The question for Ta2Co (I4/mcm) is this: at which share of Co replaced by Ni does its lattice parameter c come to 4.948 Å, within 0.007 Å? Calculations with PET-OMat-S in UPET 0.3.1 will tell us. In answering this, we are restricted to the settings at which a run can be made, namely 0, 25, 50, 75 and 100 %.

We begin at 0 %, where the calculation yields 4.981 Å. A value that is too high at an end of the range tells us which way to go, since settings exist on one side only. The next step is 50 %, and this run gives 4.919 Å.

If we draw a straight line through the last two results, it meets the target at roughly 27 %. We therefore run at 25 %, the closest setting available, and obtain 4.952 Å. That falls within the tolerance, so no further runs are needed, and the search is complete after three runs.